Which of 11 crystals of space group R-3m has a density of 5.931 g/cm³, within 0.090 g/cm³? We calculate the density one candidate at a time with PBE in VASP.

The known mean atomic mass of all candidates is listed in the following table.

| candidate | mean atomic mass (u) |
|---|---|
| NaTaN2 | 58.0 |
| Al3Ga4InN8 | 36.7 |
| Pb5SeS4 | 124.3 |
| GeBi2Te4 | 143.0 |
| EuZnS2 | 70.4 |
| Nb2SiC | 56.5 |
| BaCaF4 | 42.2 |
| KBiO2 | 70.0 |
| TlBiSe2 | 142.8 |
| InCu7O4 | 52.0 |
| YbPbTe2 | 158.9 |

For crystals of space group R-3m, earlier results link a higher mean atomic mass to a higher density in most cases. Candidates are picked with this in mind. We begin with YbPbTe2, which gives 7.768 g/cm³. Since the value is above the target, we turn to KBiO2, with a lower mean atomic mass of 70.0 u. It returns 6.455 g/cm³. Too high. The next choice is InCu7O4, whose mean atomic mass of 52.0 u is lower, and its result is 5.929 g/cm³. The result for InCu7O4, 5.929 g/cm³, is close enough to 5.931 g/cm³. That ends the search after three runs.